We have 11 crystals of four elements. We want one whose effective hole mass is 0.5 mₑ, give or take 0.1 mₑ. The effective hole mass comes from PBE+D3(BJ) calculations in CP2K, one crystal after another.

We already know the band gap of every candidate from earlier calculations. Here they are.

```
candidate    structure  band gap (eV)
MgCdSn2O6           R3            1.5
Sb2SeSI2        P2_1/m            1.3
SiGeSn2O8           Pm            1.1
Cs2Pb2I3Cl3      P-4m2            1.7
MgZn3CdO5           Cm            0.7
MgZnSn2O6           R3            1.7
Si3Ge2SnN8          Pm            2.6
AlGa2InAs4       P-4m2            0.3
Zn2SiSnN4           Pc            1.6
AlInBAs3            Cm            0.4
ZnCdSeS           Pmm2            0.9
```

We use a trend from earlier results. In crystals of four elements, the effective hole mass is mostly larger when the band gap is larger. The search begins with MgZnSn2O6, which gives 2.2 mₑ. The result is above the target. Next: a crystal with a smaller band gap, namely AlInBAs3 (0.4 eV). Result: 0.1 mₑ. From a straight line through the two most recent points, a band gap of about 0.6 eV is expected to meet the target. Among those left, MgZn3CdO5 (0.7 eV) is nearest, and its result is 0.5 mₑ. So the search ends with this crystal, close enough to 0.5 mₑ.